This entry tracks a search for the biaxial strain in the (110) plane that brings the density of GaCuSe2 (I-42d) to 5.63 g/cm³, within 0.02 g/cm³, using HSEsol calculations in VASP. Bear in mind that we can only look at 0, +0.75, +1.5 and +2.25 %, since those are the settings for which runs can be done here.

A first calculation at 0 % yields 5.66 g/cm³. The value so far is too high. Since stretching a crystal usually lowers its density, the next setting to try is +1.5 %, which gives 5.55 g/cm³.

A straight line through the last two runs reaches the target at about +0.41 %. The nearest available setting is +0.75 %, which gives 5.58 g/cm³. No setting reaches the target within the tolerance. The target of 5.63 g/cm³ lies between the results for 0 % and +0.75 %, which are neighbours, but neither is close enough. The nearer one is 0 %, with 5.66 g/cm³. A straight line between the two results would hit the target at about +0.28 %.